## Data on HfN (rock salt): biaxial strain in the (001) plane and the resulting strain normal to the plane

This section records a search for the biaxial strain in the (001) plane that brings the strain normal to the plane of HfN (rock salt) to -0.85 %, with a tolerance of 0.09 %. All runs use PBEsol in VASP. Calculations are available only at the following settings: -2.4, -1.2, +1.2 and +2.4 %.

The search begins at +1.2 %, which gives -0.45 %.
Because a crystal that is stretched in a plane usually gets thinner across it, a value that is too high points the search towards +2.4 %, where the result is -0.85 %.
This value is acceptable, being within the tolerance, and the search concludes with two runs in all.